This search looks for a crystal with a Debye temperature of 418.48 K, within 20.00 K, among 13 crystals of space group I4_1/amd. Each candidate in turn gets a PET-OMat-S calculation in UPET. The table below collects the mean nearest-neighbour distance of the candidates from earlier calculations.

| candidate | mean nearest-neighbour distance (Å) |
|---|---|
| YScN2 | 2.2956 |
| Co3Ni2Pt | 2.4997 |
| TiB | 2.0966 |
| SrSi2 | 2.6111 |
| ScCd2 | 3.0807 |
| MoB | 2.0963 |
| HfZnN2 | 2.1906 |
| SrAg2S2 | 2.5111 |
| ZrHfN2 | 2.2533 |
| ZrO2 | 2.0833 |
| HfNiN2 | 2.1654 |
| MnB | 1.9862 |
| Ge | 2.6565 |

The search draws on earlier results for crystals of space group I4_1/amd, which show that a larger mean nearest-neighbour distance mostly comes with a lower Debye temperature.

The first candidate is MnB, with a Debye temperature of 804.93 K.

Since the value is too high, the next choice is SrAg2S2, with a larger mean nearest-neighbour distance of 2.5111 Å. The calculation returns 202.56 K.

Joining the last two results by a straight line gives a mean nearest-neighbour distance of roughly 2.3229 Å. We take YScN2 (2.2956 Å), the nearest candidate left, and obtain 696.04 K.

We next calculate Co3Ni2Pt, whose mean nearest-neighbour distance of 2.4997 Å lies nearest to the estimate of about 2.4168 Å from a straight line through the last two results. It gives 415.26 K.

This meets the target of 418.48 K, and the search stops after four runs.